## Crystals of four elements: selection by shear modulus

Which of 10 crystals of four elements has a shear modulus of 19.26 GPa, within 3.00 GPa? To answer this, the shear modulus is computed with SevenNet-l3i5+D3(BJ), using SevenNet, for one candidate at a time. The following table summarizes the formation energy of the candidates, as obtained in earlier calculations.

```json
[
  {"candidate": "YGa2InO6", "structure": "P-3m1", "formation energy (eV/atom)": -2.276},
  {"candidate": "K2AgAuO4", "structure": "P-1", "formation energy (eV/atom)": -0.689},
  {"candidate": "Al3InP2O10", "structure": "P1", "formation energy (eV/atom)": -2.501},
  {"candidate": "Mg4SiGe3N8", "structure": "P1", "formation energy (eV/atom)": -0.880},
  {"candidate": "Mo4TeSe6S", "structure": "Pm", "formation energy (eV/atom)": -0.666},
  {"candidate": "MgZn2Cd3Te6", "structure": "P3m1", "formation energy (eV/atom)": -0.429},
  {"candidate": "CdHgTeSe", "structure": "R3m", "formation energy (eV/atom)": -0.274},
  {"candidate": "BaSrSn2O4", "structure": "P2_1", "formation energy (eV/atom)": -2.093},
  {"candidate": "Li2TaNbO6", "structure": "R-3", "formation energy (eV/atom)": -2.614},
  {"candidate": "LaMg2TaO6", "structure": "C2/m", "formation energy (eV/atom)": -2.892}
]
```

For crystals of four elements, earlier results show a general trend: where the formation energy is higher, the shear modulus is mostly lower. This trend guides the choice. The calculation for LaMg2TaO6, the first candidate, gives 40.17 GPa. The result lies above the target, so the search turns to YGa2InO6, whose formation energy of −2.276 eV/atom is higher. Its calculated value is 69.08 GPa. The result for YGa2InO6 moved away from the target, against the rule of thumb, so the formation energy is not the only factor that matters. The search continues. Because the last result is too high, the search moves to a crystal with a higher formation energy, namely Mo4TeSe6S (−0.666 eV/atom). The result is 17.74 GPa. This crystal meets the target of 19.26 GPa within the tolerance, and the search ends after three runs.